### Selection among crystals of space group R3 that contain oxygen by band gap

A crystal with a band gap of 2.647 eV within 0.100 eV is sought among 8 crystals of space group R3 that contain oxygen. The calculations, performed one candidate at a time, employ PW91 in PySCF 2.15.1. The crystal structures entering these calculations had been optimized with PBEsol.

The mean atomic mass of each candidate, already known, is listed below.

```
candidate,mean atomic mass (u)
Sc3BiO6,43.98
ZnCdGe2O6,41.90
Al3GaO6,24.67
ScAl2GaO6,26.46
ZnCdSi2O6,33.00
Sc2AlBiO6,42.19
ZnCdSn2O6,51.12
Al3BiO6,38.59
```

For crystals of space group R3 that contain oxygen, prior data suggest that the mean atomic mass and the band gap move in opposite directions: a higher mean atomic mass mostly coincides with a smaller band gap. This relation is used to guide the search.

Calculation of the band gap of Al3GaO6, the first candidate, gives 4.812 eV. The value lies above the target. The next candidate, ZnCdGe2O6, has a higher mean atomic mass of 41.90 u and gives 1.928 eV. A linear estimate places the target at a mean atomic mass of about 37.60 u. Among the candidates still available, Al3BiO6 (38.59 u) lies nearest and returns 2.675 eV. Its result meets the target of 2.647 eV, so this is the crystal that was looked for.